Goal: a band gap of 1.54 eV ± 0.06 eV among 13 films that contain phosphorus. Candidates are calculated one by one (PBEsol, GPAW). The table lists the mean nearest-neighbour distance of every candidate, as known from earlier calculations.

| candidate | crystal structure | film | mean nearest-neighbour distance (Å) |
|---|---|---|---|
| CsTlP2S6(100) | Imm2 | 7.1 Å | 2.2811 |
| TaNbAsP(010) | Cm | 6.7 Å | 2.4780 |
| Na3P(0001) | P6_3/mmc | 4.4 Å | 2.8748 |
| Zn3SbP5(001) | – | 14 Å, Sb at the surface | 2.2561 |
| In6AsP5(010) | Cm | 12.5 Å | 2.5320 |
| ZnP2(001) | P4_32_12 | 4.6 Å | 2.2184 |
| GaP(11-20) | wurtzite | 9.7 Å | 2.3494 |
| Nb2AsP(010) | Imm2 | 8.5 Å | 2.5058 |
| BaZrPI(11-20) | R3m | 4.1 Å | 2.7505 |
| CsMnP(100) | P4/nmm | 7.6 Å | 2.6230 |
| Al2InAsP2(100) | Imm2 | 8.0 Å | 2.3907 |
| La2Sb2PTe(100) | – | 9 Å, P at the surface | 2.8597 |
| MoP(11-20) | WC type | 6.4 Å | 2.3933 |

For films that contain phosphorus, earlier results link a larger mean nearest-neighbour distance mostly to a smaller band gap. The next candidate is picked accordingly. For CsTlP2S6(100), tried first, the band gap comes out at 1.75 eV. Too high. Next is GaP(11-20), whose mean nearest-neighbour distance is larger (2.3494 Å). Result: 1.52 eV. This is the crystal sought. The search took two runs.